Screening crystals of space group P3m1 for volume per atom

This section identifies which of 9 crystals of space group P3m1 has a volume per atom of 11.7 Å³, within 0.4 Å³. The volume per atom is calculated for one candidate at a time with PBEsol in the unnamed code. The following table gives the known mean atomic mass of every candidate.

```
candidate,mean atomic mass (u)
Si3Sn2Pb3,117.91
AlGa3P4,45.01
ZrCuN2,45.70
AgSb,114.81
WC,97.93
GaB3As4,50.23
TaC,96.48
VMoSi2C4,31.39
AlAg,67.43
```

Earlier calculations on crystals of space group P3m1 indicate that mean atomic mass and volume per atom mostly rise together: a higher mean atomic mass usually accompanies a larger volume per atom. The candidates are chosen accordingly.

The first candidate is AgSb, with a volume per atom of 21.8 Å³.

The value lies above the target. The search therefore moves to ZrCuN2, with a lower mean atomic mass of 45.70 u, and obtains 11.7 Å³.

This crystal thus meets the target of 11.7 Å³ within the tolerance and ends the search after two runs.